On the number of layers required for a target band gap in MoTeSe (P-3m1)

At which number of layers the band gap of MoTeSe (P-3m1) reaches 0.574 eV, within 0.050 eV, is determined below by a series of LDA calculations in PySCF. The crystal structures had been relaxed beforehand with PBE+D3(BJ). The available runs are restricted to the settings 1, 2, 3 and 4 layers.

A first calculation at 1 layer gives 1.372 eV. Because the initial run was made at the extreme setting and its value was too high, the search could continue in one direction only. At 3 layers the value is 0.402 eV. Because the target falls between the results for 1 layer and 3 layers, the calculation is repeated at 2 layers, between them, giving 0.562 eV. The value is within the tolerance of the target, so the search stops here, after three runs in total.